Screening crystals that contain beryllium for a target density

Problem: find a crystal among 10 crystals that contain beryllium with a density of 5.1 g/cm³, within 0.1 g/cm³. Method: calculate the density with r2SCAN+rVV10 in VASP, candidate by candidate.

The following table gives the known mean atomic mass for each candidate.

```
candidate,structure,mean atomic mass (u)
Be3CdSe4,P-43m,57
Be2TeSe4,I4/mmm,66
Be2As3P,R-3m,46
YBeCl5,P4/mmm,39
BeTeO4,P4/mmm,33
BePb2P2,R-3m,97
BeTe,zinc blende,68
Be2Si,antifluorite,15
Be2Sb3P,P-6m2,69
BeSe,zinc blende,44
```

The choice is guided by earlier results for crystals that contain beryllium, in which a higher mean atomic mass mostly comes with a higher density.

The first candidate is YBeCl5, with a density of 3.0 g/cm³.

Since the value is too low, we choose Be2Sb3P, whose mean atomic mass is higher, at 69 u. Its result is 5.4 g/cm³.

From a straight line through the two latest results, we expect the target near a mean atomic mass of 65 u. The nearest remaining candidate is Be2TeSe4, with 66 u, which gives 4.7 g/cm³.

The result is below the target. We therefore turn to a crystal with a higher mean atomic mass, namely BeTe (68 u), and obtain 5.0 g/cm³.

This is the crystal we were looking for, so the search ends here.